At which biaxial strain in the (010) plane does the volume per atom of TaVNi6 (Pmm2) come to 11.935 Å³, within 0.030 Å³? This is determined here by calculations with PET-OMat-S, carried out in UPET 0.3.1. Only the settings 0, +1.2, +2.4 and +3.6 % were available for the runs.

We start at 0 %, where the calculation yields 11.738 Å³.
At this point the result is too low. It is known that stretching a crystal usually gives it more volume. This points the search toward +2.4 %, where the value is 12.107 Å³.
A straight line through the last two runs reaches the target at about +1.3 %. The nearest available setting is +1.2 %, which gives 11.916 Å³.
That value is close enough to the target of 11.935 Å³, and no further runs are needed.